Which of 13 crystals of space group P2/m has a transverse speed of sound of 4.4 km/s, within 0.1 km/s? We calculate the transverse speed of sound for one candidate at a time with PET-OMat-S in UPET.

Before starting, we gather the volumes per atom of the candidates from earlier calculations, as shown in the table below.

| candidate | volume per atom (Å³) |
|---|---|
| Cr7W | 12.3 |
| NbV3O8 | 11.0 |
| NbCrMo2N4 | 9.9 |
| ZrHf2TiN4 | 11.4 |
| Ni4Hg3Sn3 | 18.3 |
| CoIr2RuSi8 | 14.9 |
| SrCaMg4Sb4 | 29.8 |
| Ba2Mg3Zr2Co2 | 25.5 |
| Co5Cu | 11.0 |
| NiPdIrRuSi8 | 15.1 |
| Al5Co | 14.7 |
| CdAuPdPt | 17.0 |
| Y4Sc3GaN8 | 13.0 |

Previous results for crystals of space group P2/m point to a simple trend, in which those with a larger volume per atom mostly have a lower transverse speed of sound. The choice of candidates follows this trend.

Our first choice is SrCaMg4Sb4. Its transverse speed of sound is 2.5 km/s. Since this falls short, the next candidate should have a smaller volume per atom. We take Ni4Hg3Sn3, with 18.3 Å³, and get 1.7 km/s. For Ni4Hg3Sn3 the result moved the wrong way, against the rule of thumb, which shows that the volume per atom does not settle everything. The search continues. To bring the result up, we choose NbCrMo2N4, whose volume per atom is smaller at 9.9 Å³. The calculation gives 4.8 km/s. Too high, so we move to a larger volume per atom and try Cr7W (12.3 Å³). Its result is 3.6 km/s. That is too low, so next comes a crystal with a smaller volume per atom: NbV3O8, whose volume per atom is 11.0 Å³. It gives 4.5 km/s. So this is the crystal in question, and no further candidates need to be checked.